# Cu3BiS3 (R-3): choosing the biaxial strain in the (0001) plane to reach a target strain normal to the plane

Using PBEsol in VASP, we look for the biaxial strain in the (0001) plane at which the strain normal to the plane of Cu3BiS3 (R-3) equals -1.3 % to within 0.1 %. We can run the calculation at -1.6, -0.8, +0.8 and +1.6 %, and at no other setting.

Our starting point is -0.8 %, which gives 0.7 %. The result so far is too high, and a crystal that is stretched in a plane usually gets thinner across it. On that basis the search continues with +0.8 %, which returns -0.7 %.

A straight line through the last two runs reaches the target at about +1.49 %. The nearest available setting is +1.6 %, which gives -1.3 %. This meets the target of -1.3 % within the tolerance, so no further runs are needed.